Using PBEsol in VASP, we seek the pressure for which the median optical transition energy of Sc2Ge2O7 (C2/m) comes to 8.99 eV, allowing a tolerance of 0.03 eV. Only the settings 0, 3, 6, 9 and 12 GPa were available for the calculations, and any answer must be drawn from them.

We begin at 9 GPa, which yields 8.90 eV.

The value is too low. Because one run cannot indicate the direction, a second one at 3 GPa is needed, and it gives 8.63 eV.

The straight line through the two latest points crosses the target at about 11.0 GPa, and the nearest available setting, 12 GPa, yields 9.01 eV.

The result falls within the tolerance, which ends the search after three runs.